# AlN (wurtzite): finding the right thickness of a film with (10-10) faces for a target minimum direct gap

So for AlN (wurtzite), we're looking for the thickness of a film with (10-10) faces where the minimum direct gap comes out at 4.10 eV, within 0.01 eV. The runs are HSE06@PBE, done in GPAW 26.7.0. We didn't relax the structures in this step. They'd been relaxed with r2SCAN before. Runs are possible at 8.1, 10.8, 13.6 and 16.3 Å. That's the full list.

First run: 10.8 Å. Result: 4.03 eV. We're below the target. Which way to move? One run can't say. So we try 8.1 Å, and get 3.91 eV. Wrong direction. We turn around and try 13.6 Å. Result: 4.11 eV. This one is within the tolerance. So we are finished. It took three runs.